The question was which of 11 crystals of space group Cm had a formation energy of -1.52 eV/atom, within 0.06 eV/atom. We calculated the formation energy one candidate at a time, with PBEsol in CP2K.

Here is the mean nearest-neighbour distance for each candidate, as known from earlier calculations.

```
candidate      mean nearest-neighbour distance (Å)
ZrHf3O8                                       1.98
Al2BSbAs2                                     2.28
TaNb3Al8                                      2.70
TaNbAs2                                       2.61
Al3Ga2InN6                                    1.93
KPH2SeO3                                      1.54
Sb4Te3S3                                      2.72
CoNiPbS4                                      2.24
Sb4Te3Se3                                     2.84
Ge3Sn2TeSe2S2                                 2.65
In2AsN                                        2.33
```

Earlier results for crystals of space group Cm showed that those with a larger mean nearest-neighbour distance mostly had a higher formation energy. We used that to guide the choice.

The first candidate was Al3Ga2InN6, and its formation energy came out as -0.92 eV/atom. The value was too high. Next came KPH2SeO3, a crystal with a smaller mean nearest-neighbour distance (1.54 Å), and it gave -1.53 eV/atom. That result met the target, and we were done after two runs.